### Finding the biaxial strain in the (0001) plane that gives KSrCO3F (P-6m2) a wanted volume per atom

At what biaxial strain in the (0001) plane does KSrCO3F (P-6m2) have a volume per atom of 15.815 Å³, to within 0.050 Å³? I find out with calculations in VASP, using PBEsol. Calculations can be done at -3, -2, -1 and 0 % and at no other settings.

Beginning with 0 %, I get 15.934 Å³. Because stretching a crystal usually gives it more volume, a value that is too high tells me which side to search. I choose -2 % and obtain 15.419 Å³. I choose -1 % next, a setting between -2 % and 0 %, whose results enclose the target. It yields 15.676 Å³. The target of 15.815 Å³ lies between the results for -1 % and 0 %, which are neighbouring settings, but neither result is within the tolerance. The closest is 0 %, with 15.934 Å³. A straight line between the two results reaches the target at about -0.5 %.